# Searching crystals that contain oxygen for a wanted minimum direct gap

The question is which of 9 crystals that contain oxygen has a minimum direct gap of 1.378 eV, within 0.090 eV. The minimum direct gap is calculated with PBEsol in VASP, one candidate at a time. Earlier calculations already give the formation energy of every candidate. They are listed below.

```
candidate              formation energy (eV/atom)
Ba3SrNb2O9 (P6_3/mmc)                      -2.997
Bi2O3 (P-42_1c)                            -1.268
Y3TaO7 (Cmcm)                              -3.528
Hf2TlSbO6 (Amm2)                           -2.575
CaLi2SiO4 (P3_121)                         -2.768
Mg4ZrSnO8 (F-43m)                          -2.707
Cs2SrV4O12 (P4/mmm)                        -2.560
BiVO4 (P4/nbm)                             -1.997
Hf2TiSiO8 (Cmm2)                           -3.225
```

For crystals that contain oxygen, earlier results show a smaller minimum direct gap mostly in those with a higher formation energy. The search follows this.

The search begins with CaLi2SiO4, whose minimum direct gap is 5.004 eV. Since the value is too high, the next choice is Bi2O3, whose formation energy is higher at -1.268 eV/atom. The result is 1.379 eV. This crystal is the one being sought, so the search ends after two runs.